A mean nearest-neighbour distance of 2.4885 Å, within 0.0400 Å, is sought among 16 crystals that contain silicon. For this purpose, the candidates are calculated individually with the unnamed plane-wave code at the PBEsol level. Known values of the mean atomic mass are collected for every candidate in the table below.

| candidate | mean atomic mass (u) |
|---|---|
| Hf2TiSiO8 (P2) | 47 |
| SiGe6O8 (F-43m) | 39 |
| Ir2SiGe (Heusler) | 121 |
| ZrSi2O6 (C222) | 27 |
| ZrNbW2Si4 (Pm) | 83 |
| Si6Ge7Sn2C (P3m1) | 58 |
| Co2Si2Ge (I4/mmm) | 49 |
| Si7GeSn2 (Cm) | 51 |
| In4SiSnO10 (Amm2) | 48 |
| Hf3Ni4Si (Pm) | 100 |
| Si2C (P3m1) | 23 |
| SiC2N4 (Pn-3m) | 15 |
| CrPt3Si4 (R3) | 94 |
| BaAlSiH (P3m1) | 48 |
| TiMoSi (I4_1md) | 57 |
| Co3Ni2Si10 (C2/m) | 38 |

Candidates were chosen with reference to earlier results for crystals that contain silicon, which show that a higher mean atomic mass mostly goes with a larger mean nearest-neighbour distance. For Hf2TiSiO8, the first candidate, the mean nearest-neighbour distance is calculated to be 1.8756 Å. With the result below the target, CrPt3Si4 is selected next for its higher mean atomic mass of 94 u. This yields 2.4628 Å. As this value lies within the tolerance of the target, the search among the crystals was concluded with this candidate.